Matching a required effective electron mass within sheets that contain tellurium

We search 9 sheets that contain tellurium for an effective electron mass of 0.65 mₑ within 0.02 mₑ, running LDA in CP2K 2026.2 on one candidate after another. The structures are relaxed with r2SCAN+D3(BJ) first and then used as they are.

The table below lists the minimum direct gap of each candidate from earlier calculations.

```json
[
  {"candidate": "In4TeSeS2", "form": "single layer", "minimum direct gap (eV)": 1.1},
  {"candidate": "Mo2TeS3", "form": "2 layers", "minimum direct gap (eV)": 1.3},
  {"candidate": "Ga2TeSe", "form": "2 layers", "minimum direct gap (eV)": 0.9},
  {"candidate": "Bi2Te3", "form": "2 layers", "minimum direct gap (eV)": 0.6},
  {"candidate": "GaTe", "form": "2 layers", "minimum direct gap (eV)": 1.3},
  {"candidate": "BiSb5Te9", "form": "2 layers", "minimum direct gap (eV)": 0.5},
  {"candidate": "GeBiTe3", "form": "single layer", "minimum direct gap (eV)": 1.3},
  {"candidate": "MoTeS", "form": "single layer", "minimum direct gap (eV)": 1.5},
  {"candidate": "Bi3SbTe6", "form": "single layer", "minimum direct gap (eV)": 1.1}
]
```

Among sheets that contain tellurium, those with a larger minimum direct gap mostly have a larger effective electron mass, according to earlier results. We use this to choose the next candidate. We start with BiSb5Te9, which gives 0.08 mₑ. To raise the value, we pick a crystal with a larger minimum direct gap, Mo2TeS3 at 1.3 eV. It gives 0.64 mₑ. That result matches the target within the tolerance, and this crystal is the one the search looks for.